Among 8 crystals of space group I4/mmm that contain bismuth, I searched for one whose elastic constant C11 is 30 GPa to within 5 GPa. Each candidate was calculated separately with PBEsol in VASP.

Earlier calculations provide the formation energy for all candidates. I list them here.

| candidate | formation energy (eV/atom) |
|---|---|
| PtBi2 | -0.1250 |
| Bi2TeO2 | -0.9766 |
| La2Bi | -0.7796 |
| Bi2SO2 | -1.0498 |
| Ca4Bi2O | -1.5799 |
| Bi2SeO2 | -1.0537 |
| K5Sr2Bi3 | -0.5490 |
| Sr2Bi | -0.7949 |

For crystals of space group I4/mmm that contain bismuth, earlier results show that a higher formation energy mostly goes with a lower elastic constant C11, and I choose the next candidate on that basis.

Starting candidate: Sr2Bi, result 48 GPa. The result is above the target. Next came K5Sr2Bi3, with a higher formation energy of -0.5490 eV/atom, which gave 29 GPa. With this result inside the tolerance, I have found the crystal, after two runs.